# Adjusting biaxial strain in the (001) plane to reach a target band gap in Ga2In6Se5S3 (Pm)

For Ga2In6Se5S3 (Pm), the biaxial strain in the (001) plane is varied until the band gap comes to 0.71 eV within 0.02 eV, with each run calculated by PBE+D3(BJ) in VASP. Runs are possible only at the following settings: -2.4, -1.6, -0.8 and 0 %.

The first run, at -2.4 %, gives 1.01 eV. Starting from an end setting gave a result that is too high. The search therefore proceeds in the one direction left open, to -1.6 %, where the result is 0.86 eV. Using a straight line through the two latest results gives about -0.80 %, and the run at -0.8 %, the nearest setting, gives 0.71 eV. With this result inside the tolerance, no further runs are needed.